**Pressure as a means of setting the volume per atom of SrZrNi4P4 (C2/m)**

The aim here is to find the pressure for which SrZrNi4P4 (C2/m) has a volume per atom of 12.988 Å³, within 0.030 Å³, using PBEsol calculations in the unnamed code. Runs are limited to 0, 3, 6 and 9 GPa, and no intermediate settings are available.

Starting at 6 GPa, we obtain 13.180 Å³. Physically, pressure lowers the volume per atom. As the value so far is too high, the next run was made with 9 GPa, which yields 12.976 Å³. The deviation from the target is now within the tolerance. In all, two runs were made.